**Density of Se (P3_221) as a function of biaxial strain in the (0001) plane**

Question: at which biaxial strain in the (0001) plane does the density of Se (P3_221) reach 4.81 g/cm³, within 0.01 g/cm³? We answer this with r2SCAN+rVV10 calculations in VASP. The list of possible settings is fixed: -1, -0.5, 0, +0.5 and +1 %. Runs at other settings are not possible.

The first run, at 0 %, gives 4.89 g/cm³. The search stands at a value that is too high. It is known that stretching a crystal usually lowers its density. Following that, the next setting is +1 %. It gives 4.81 g/cm³. This matches 4.81 g/cm³ within the tolerance. No further runs are needed.